### Adjusting biaxial strain in the (110) plane to reach a set in-plane stress for Ag (fcc)

At which biaxial strain in the (110) plane does the in-plane stress of Ag (fcc) come to 1.4 GPa, within 0.3 GPa? This is determined by calculations with PBEsol in VASP. Calculations are restricted to the settings -1.5, -0.75, +0.75 and +1.5 %.

The initial calculation is made at -1.5 % and returns -3.0 GPa. The result so far is too low, and more stretching needs more tensile stress. On that basis the search continues with -0.75 %, which returns -1.4 GPa. Fitting a straight line to the last two results puts the target near +0.56 %. A run at +0.75 %, the nearest available setting, yields 1.3 GPa. The search ends here, since the result is close enough to the target. Total: three runs.